The question was at which strain along [11-20] under uniaxial stress the minimum direct gap of AlGa2Ag3S6 (P31c) would be 1.30 eV, with a tolerance of 0.01 eV. It was answered by runs with SG4 in VASP. The geometries used here came from an earlier relaxation with r2SCAN. The runs were restricted to the following settings: 0, +0.8, +1.6 and +2.4 %.

At +1.6 %, the starting point, the result was 1.24 eV. The result fell short of the target, but one run alone did not indicate the direction. A second run at +0.8 % gave 1.26 eV.

The direction was right but the step too short, and a run further on, at 0 %, followed, giving 1.30 eV. With this value inside the tolerance, the search was complete after three runs.